Task: find the biaxial strain in the (010) plane at which the volume per atom of KFeTe2 (C2/c) reached 34.52 Å³, within 0.10 Å³. Calculations were run with PBE in the unnamed code. Runs were possible only at -1.5, 0, +1.5 and +3 %.

First run at -1.5 %: 33.17 Å³.

The value so far was too low. Since stretching a crystal usually gives it more volume, the next run used 0 %, on the side this pointed to, and gave 33.81 Å³.

The last two results, joined by a straight line, put the target near +1.7 %. The next run was at +1.5 %, the closest available, and gave 34.49 Å³.

The search ended here, since the result was inside the tolerance. Total: three runs.